Which crystal to pick among crystals that contain tellurium for a target maximum zone-centre phonon frequency without LO shift

We looked for a crystal among 13 crystals that contain tellurium whose maximum zone-centre phonon frequency without LO shift is 336 cm⁻¹, within 10 cm⁻¹, calculating one candidate at a time using PBE in VASP 6.6.1. Previous calculations already provide the bulk modulus for all candidates. They are collected in the table.

| candidate | bulk modulus (GPa) |
|---|---|
| Cd4Te2SeS (P3m1) | 41 |
| Be2HgTe2Se (I-4m2) | 52 |
| Zn2Hg3Te4Se (Cm) | 39 |
| CaTiTeO2 (P4/mmm) | 88 |
| InCuTe2 (P3m1) | 40 |
| Mg3Zn2CdTe6 (P3m1) | 37 |
| YTe (WC type) | 60 |
| MgZn2TeS2 (Imm2) | 54 |
| CdHg4Te5 (I-4m2) | 34 |
| ZnHg2Te2S (P3m1) | 39 |
| Ba2MgTeO6 (Fm-3m) | 112 |
| AlInTe3 (P6_3/mmc) | 42 |
| Cd3Hg2Te5 (R3m) | 35 |

Earlier results for crystals that contain tellurium show that those with a higher bulk modulus mostly have a higher maximum zone-centre phonon frequency without LO shift. This guides the choice of the next candidate. First in line is AlInTe3. Its maximum zone-centre phonon frequency without LO shift is 291 cm⁻¹. Since the value is too low, the next candidate should have a higher bulk modulus. That is MgZn2TeS2, at 54 GPa, and it yields 332 cm⁻¹. The search is finished: this is the crystal that was sought, found after two runs.